The question here was which of the 12 crystals that contain molybdenum reaches a formation energy of −0.58 eV/atom to within 0.05 eV/atom. I used PBEsol in Quantum ESPRESSO and calculated the candidates one after the other. Before calculating anything, I listed the known mean atomic mass of every candidate.

| candidate | structure | mean atomic mass (u) |
|---|---|---|
| HfMoSi | Pnma | 100.8 |
| TiMoSi4 | F222 | 42.7 |
| TaNbMoC2 | R3m | 78.8 |
| W6Mo | C2/m | 171.3 |
| Hf3Mo3Sn2 | R32 | 132.6 |
| Ta2Nb2VMoN6 | P-6 | 64.9 |
| RuWMo2 | Heusler | 119.2 |
| W2MoSi3C3 | I4mm | 64.9 |
| CrAlMo4N6 | R3 | 45.6 |
| MnMo | Cmmm | 75.4 |
| Ti4Ni2WMoSi8 | Cm | 50.8 |
| Li2MoF6 | P4_2/mnm | 24.9 |

For crystals that contain molybdenum, earlier results suggest that the formation energy is mostly higher when the mean atomic mass is higher. I used this rule to pick candidates.

1. I started with Li2MoF6, which gave −2.69 eV/atom.
2. Because the result was too low, I looked for a higher mean atomic mass and chose Hf3Mo3Sn2 at 132.6 u. I got −0.16 eV/atom.
3. I drew a straight line through my last two results, which reaches the target at a mean atomic mass of roughly 114.7 u. I therefore chose RuWMo2, whose mean atomic mass is 119.2 u, and got 0.20 eV/atom.
4. Against my expectation, RuWMo2 moved the result away from the target. So other things besides the mean atomic mass must play a role, and I carried on. To bring the result down, I went to TaNbMoC2, which has a lower mean atomic mass (78.8 u). Its result was −0.50 eV/atom.
5. A straight line through the last two results puts the target at a mean atomic mass of about 74.2 u. Of the candidates left, MnMo (75.4 u) comes nearest, and it gave 0.12 eV/atom.
6. The result for MnMo moved away from the target, against the rule of thumb, so the mean atomic mass is clearly not all that matters. I continued the search anyway. Because the result was too high, I looked for a lower mean atomic mass and chose TiMoSi4 at 42.7 u. I got −0.61 eV/atom.

So this is the crystal I was searching for, and I stopped at this point.